Question for this entry: which of the 12 crystals that contain aluminium reaches an effective electron mass of 0.173 mₑ (within 0.010 mₑ)? Each candidate gets its own PBE calculation in PySCF 2.15.1. All geometries come from an earlier relaxation with PBEsol.

Listing the band gap of each candidate, taken from calculations done before:

```
candidate            band gap (eV)
Al6Sb5As (P31m)                0.9
Al3SbAsP (P3m1)                0.6
Al4As3P (Pmm2)                 1.5
CsAlSe2 (Fd-3m)                0.4
ScAlInN3 (P3m1)                1.7
AlB3N4 (P-43m)                 3.6
Al2In3BSb3P3 (P31m)            0.4
ScAlGaN3 (P3m1)                1.4
Al2SbAs (Pmn2_1)               0.9
AlN (zinc blende)              3.3
Al6SbAs2P3 (C2)                1.0
ZnAlGaSe4 (I-4)                2.0
```

For crystals that contain aluminium, earlier results suggest that when the band gap is larger, the effective electron mass is mostly larger as well. That guides my next pick. Candidate 1 is AlN. Result: 0.363 mₑ. Too high. I moved to ZnAlGaSe4, whose band gap is smaller (2.0 eV), and got 0.168 mₑ. That matches 0.173 mₑ within tolerance, so I have my crystal.